The question is at which share of Sr replaced by Ba the band gap of SrO (rock salt) reaches 2.45 eV, within 0.03 eV. Calculations with rSCAN in GPAW answer it. The geometries come from an earlier relaxation with PBEsol. No settings other than 0, 25, 50, 75 and 100 % were accessible to the calculations.

The first run, at 50 %, gives 2.50 eV. Since the value is too high and one run leaves the direction open, the next run is at 0 %, giving 3.82 eV. The direction was wrong, so 75 %, on the other side, is tried next. It gives 2.37 eV. Neither 50 % nor 75 %, adjacent among the available settings, gives a result within the tolerance, although the target of 2.45 eV lies between them. The better of the two is 50 %, with 2.50 eV. A straight line through both results meets the target at roughly 60 %.